This entry records the search for the share of Sr replaced by Ca at which the lattice parameter c of K2Ba3Sr3 (R3m) reaches 34.2362 Å, within 0.0600 Å. Each run is a PBE calculation performed in CP2K 2026.2. Calculations are available only at the following settings: 0, 33.3, 66.7 and 100 %.

At 0 %, the initial calculation yields 34.6694 Å. At the extreme setting used first, the value was too high. This leaves only the settings on one side to be tried. The run at 66.7 % gives 33.8888 Å.

Linear estimation from the two latest results suggests a setting of about 37 %. The nearest one available, 33.3 %, returns 34.2427 Å. The result is within the tolerance, so no further run is needed. In total, three runs were made.